### Pressure and the lattice parameter b of AlB3N4 (Pmm2)

The pressure is sought at which the lattice parameter b of AlB3N4 (Pmm2) comes to 5.72 Å, to within 0.02 Å. Runs use PET-OMAD-S+D3(BJ) with UPET 0.3.1. The answer is limited to the computed settings, which are 0, 1.5, 3 and 4.5 GPa.

First run: 0 GPa, giving 6.19 Å. The value so far is too high. Since pressure usually shortens the lattice parameters, the next run uses 1.5 GPa, which gives 5.98 Å.

A linear estimate through the last two points gives about 3.4 GPa, so the next run is at 3 GPa. It yields 5.84 Å. Drawing a straight line through the last two runs puts the target near 4.3 GPa. The closest available setting is 4.5 GPa, which gives 5.73 Å. This value is close enough to 5.72 Å, so no further runs are needed. Total: four runs.